The ionisation energy of films with (11-20) faces that contain sulfur and the search for a target value

Task: find which of 10 films with (11-20) faces that contain sulfur has an ionisation energy of 4.3 eV within 0.1 eV, calculating the ionisation energy with PBE in SIESTA 5.4.2 for one candidate at a time. Band gap for each candidate, from earlier calculations:

| candidate | crystal structure | film | band gap (eV) |
|---|---|---|---|
| MgHg4S5(11-20) | R3m | 6.3 Å | 1.5 |
| Cd5SeS4(11-20) | R3m | 6.3 Å | 1.9 |
| In2CS(11-20) | R3m | 3.8 Å | 1.2 |
| Be3CdTe2S2(11-20) | R3m | 9.8 Å | 1.8 |
| Pb2SeS(11-20) | R-3m | 8.6 Å | 1.3 |
| SnPbSeS(11-20) | R3m | 6.4 Å | 0.5 |
| Cd5Se2S3(11-20) | R3m | 8.5 Å | 1.7 |
| Mg4CdS5(11-20) | R3m | 4.1 Å | 3.4 |
| MgZn3Te2S2(11-20) | P3m1 | 4.2 Å | 3.1 |
| Sn5Se3S2(11-20) | R-3m | 8.4 Å | 0.9 |

In earlier results for films with (11-20) faces that contain sulfur, band gaps and ionisation energies mostly rise together, a larger band gap going with a higher ionisation energy. This guides the choice. First: MgZn3Te2S2(11-20), giving 5.8 eV. Above the target, so a smaller band gap is needed: Pb2SeS(11-20), at 1.3 eV, gives 4.5 eV. A linear estimate places the target near a band gap of 1.0 eV. Of the remaining candidates, Sn5Se3S2(11-20) (0.9 eV) is closest and yields 4.6 eV. Sn5Se3S2(11-20) contradicts the rule of thumb, moving away from the target. The band gap is not all that counts, and the search goes on. To come down, the search turns to a smaller band gap: SnPbSeS(11-20) (band gap 0.5 eV) yields 4.3 eV. This crystal is therefore the answer, found after four runs.